The aim is to find the share of Pb replaced by Bi at which Pb3SeS2 (C2/m) has a lattice parameter a of 18.583 Å, within 0.003 Å. The lattice parameter a is calculated with PET-MAD-S 1.6 in UPET. Runs are possible only at the following settings: 0, 5.56, 8.33 and 16.67 %.

The search starts at 0 %, which gives 18.651 Å. The first run used the outermost setting and gave a value that is too high. Only settings on one side remain, so the next run uses 5.56 %. It gives 18.641 Å. The value approached the target but did not reach it. The next setting, 8.33 %, lies further on and gives 18.629 Å. A straight line through the two latest results gives about 18.9 %. The nearest setting that can be used is 16.67 %. It gives 18.583 Å. This meets the target of 18.583 Å within the tolerance, and the search is complete after four runs.